## Which of the crystals that contain gallium has the wanted band gap

Question: which of 10 crystals that contain gallium has a band gap of 1.30 eV, within 0.10 eV? We calculate the band gap with PBEsol in Quantum ESPRESSO, one candidate at a time. Here is the formation energy of each candidate, known from earlier calculations:

\begin{tabular}{lr}
\hline
candidate & formation energy (eV/atom) \\
\hline
ScGaCu2O4 (C2/m) & -1.8702 \\
AlGaPbO4 (Cc) & -2.0920 \\
AlGaIn2O4 (P-3m1) & -1.8659 \\
Ga7As6P (R3m) & -0.3207 \\
AlGaB2N4 (P1) & -0.9113 \\
AlGa2InSb3P (P1) & -0.1171 \\
GaH2F (P4/mmm) & -0.7071 \\
LiGa2Ir (Heusler) & -0.5066 \\
Al4GaAs5 (R3m) & -0.4110 \\
AlGa3In4N8 (P3m1) & -0.3526 \\
\hline
\end{tabular}

The choice is guided by earlier results for crystals that contain gallium, in which a higher formation energy mostly meant a smaller band gap. The first crystal calculated is GaH2F. Result: 0.00 eV. Below target. Next is ScGaCu2O4, with a lower formation energy of −1.8702 eV/atom. Result: 1.34 eV. This is the crystal that was sought, with a value matching 1.30 eV.